Which pressure gives Si2Ge3Sn (P3m1) a density of 4.49 g/cm³? The tolerance is 0.01 g/cm³. Runs with PBE in CP2K settle this. The permitted settings are 0, 1, 2 and 3 GPa. Runs at other settings are not possible.

At 3 GPa the result is 4.62 g/cm³.

The value so far is too high. It is known that pressure raises the density. The next setting is chosen on the side this points to. That setting is 2 GPa. It gives 4.55 g/cm³.

The last two runs define a straight line. It meets the target at about 1.1 GPa. At 1 GPa, the nearest setting, the value is 4.49 g/cm³.

The result matches the target of 4.49 g/cm³ within the tolerance. The search stops after three runs.